Among 13 single layers, a crystal is sought whose work function is 5.207 eV, to within 0.070 eV. For this purpose the work function is calculated candidate by candidate with PBE using CP2K. Earlier calculations provide the mean nearest-neighbour distance for every candidate. These values are collected in the following table.

| candidate | mean nearest-neighbour distance (Å) |
|---|---|
| HfGe3Se6S2 | 2.57 |
| NbWTe2Se2 | 2.63 |
| Ta2SiSe2 | 2.57 |
| TaWO4 | 2.04 |
| TaMoS4 | 2.44 |
| ZrTaSe4 | 2.63 |
| RhIrAs2I2 | 2.58 |
| VS2 | 2.37 |
| TaWSe4 | 2.57 |
| TiSnTe4 | 2.83 |
| Ti2Se3S | 2.51 |
| Nb2SnTe6 | 2.88 |
| CoSe | 2.32 |

In earlier results for single layers, the work function mostly falls as the mean nearest-neighbour distance rises, a larger mean nearest-neighbour distance going with a smaller work function. This trend guides the selection.

As the first candidate, HfGe3Se6S2 is taken. Its work function comes out as 5.862 eV. Since the value exceeds the target, a candidate with a larger mean nearest-neighbour distance is chosen, namely TiSnTe4 (2.83 Å). The calculation yields 5.214 eV. With this, the crystal that was sought has been found.